The question in this section is which of 10 antimony-doped crystals has a change in volume per atom of 0.421 %, to within 0.100 %. The change in volume per atom was calculated one candidate at a time with PBE in VASP.

The table below lists the distance to the site's neighbours of each candidate, taken from earlier calculations.

| candidate | crystal structure | defect | mean distance to neighbours (Å) |
|---|---|---|---|
| GaPt6Sn | P4/mmm | Sb-doped, cell of 32 atoms | 2.87 |
| SiGe3O8 | P2 | Sb-doped, cell of 24 atoms | 2.08 |
| Si6GeSn5 | P3m1 | Sb-doped, cell of 36 atoms | 2.72 |
| CdHgTeS | P2 | Sb-doped, cell of 24 atoms | 2.87 |
| Si3Ge4Sn | Amm2 | Sb-doped, −2% biaxial strain in the (001) plane, cell of 32 atoms | 2.63 |
| HfNi3 | P6_3/mmc | Sb-doped, cell of 24 atoms | 2.66 |
| Pb6Te5Se | C2/m | Sb-doped, cell of 24 atoms | 3.18 |
| CuAsS | Pnma | Sb-doped, cell of 24 atoms | 2.61 |
| Cd3TeSe2 | P3m1 | Sb-doped, cell of 24 atoms | 2.80 |
| GaInSe2 | P4/mmm | Sb-doped, cell of 32 atoms | 2.93 |

The choice of candidates was guided by earlier results for antimony-doped crystals, in which a larger distance to the site's neighbours is mostly accompanied by a smaller change in volume per atom.

I began with Sb-doped HfNi3, which gives 0.131 %. The value is below the target, so the next candidate has a smaller distance to the site's neighbours. This is Sb-doped CuAsS (2.61 Å), which gives 1.910 %. Since the result is too high, I moved to Sb-doped Si3Ge4Sn, whose distance to the site's neighbours is larger at 2.63 Å, and this gives 0.417 %. The result is within the tolerance of the target, which means this is the crystal being looked for. The search took three runs.